Screening crystals that contain tantalum for a chosen value of the shear modulus

The question here is which of 12 crystals that contain tantalum has a shear modulus of 227 GPa, within 6 GPa. The shear modulus is calculated for one candidate at a time with PET-MAD-S 1.6 in UPET.

Listed in the following table is the formation energy of each candidate, as obtained in earlier calculations.

| candidate | structure | formation energy (eV/atom) |
|---|---|---|
| TaV2B6 | R-3m | -0.762 |
| TaWMoAs3 | Amm2 | -0.245 |
| Ta4MoC5 | R-3m | -0.569 |
| HfTaSi4 | P2_1/m | -0.437 |
| TiTa2NbN4 | R3m | -1.299 |
| TaAl6Cu | P4/mmm | -0.146 |
| TaNb2AlW4 | P4/mmm | 0.000 |
| Ta2WN3 | P-6m2 | -0.934 |
| TaNbRe2 | P2/m | -0.195 |
| TaW | Cmmm | -0.060 |
| Ta2V3CN4 | Cm | -1.175 |
| TiTaAl6 | C2/m | -0.413 |

Within crystals that contain tantalum, earlier results show that the shear modulus is mostly lower where the formation energy is higher. This tendency guides the selection. For Ta4MoC5, the first candidate, the shear modulus comes out as 140 GPa. Next comes Ta2V3CN4, chosen for its lower formation energy of -1.175 eV/atom because the last result was too low, and it yields 230 GPa. The tolerance is satisfied, which identifies this crystal as the one the search was looking for.